This section asks what biaxial strain in the (001) plane brings the mean nearest-neighbour distance of CdHg2Te3 (Imm2) to 2.780 Å. A tolerance of 0.002 Å applies, and the calculations use Stillinger-Weber in LAMMPS 22 Jul 2025. Runs can be carried out at -2.4, -1.2, 0, +1.2 and +2.4 %, and at no other setting.

A first run at 0 % gives 2.798 Å. So far the value is too high. The relevant fact is that stretching a crystal usually moves its atoms apart. Accordingly, −1.2 % is tried next. Its result is 2.789 Å. A linear estimate based on the two most recent runs gives about −2.4 %. The nearest setting available is −2.4 %, and the result there is 2.780 Å. The target of 2.780 Å is thus met within the tolerance. The search ends after three runs.